### Selecting from crystals with the half-Heusler structure by band gap

Search over 9 crystals with the half-Heusler structure for a band gap of 4.593 eV, within 0.200 eV. One PBE calculation per candidate, run in ABINIT 10.8.3. Before the calculations, each structure was relaxed using PBEsol. Candidates with their known mean atomic mass:

| candidate | mean atomic mass (u) |
|---|---|
| VPtSi | 91.4 |
| YNiSb | 89.8 |
| BaIBr | 114.7 |
| LuNiSb | 118.5 |
| VRuSi | 60.0 |
| VNiSi | 45.9 |
| BaICl | 99.9 |
| LiMgSn | 50.0 |
| BaIF | 94.4 |

Among crystals with the half-Heusler structure, a higher mean atomic mass has mostly gone with a larger band gap in earlier results. The search uses this to pick candidates.

Run 1, LiMgSn: 0.000 eV. Below target. Next is BaICl, with a higher mean atomic mass of 99.9 u: 4.494 eV. This crystal is the one that was looked for, and the search ends.